Finding the biaxial strain in the (010) plane at which CoMo2S4 (C2/m) reaches a target mean nearest-neighbour distance

The question is at which biaxial strain in the (010) plane the mean nearest-neighbour distance of CoMo2S4 (C2/m) reaches 2.3209 Å, within 0.0020 Å. We answer it with PBE calculations in the unnamed plane-wave code. The available runs are at -1, 0, +1 and +2 % only.

Run one, at 0 %: 2.3321 Å. We are too high at the moment. We know that stretching a crystal usually moves its atoms apart. That points to -1 %, which gives 2.3203 Å. That lands within the tolerance around the target 2.3209 Å, and we stop.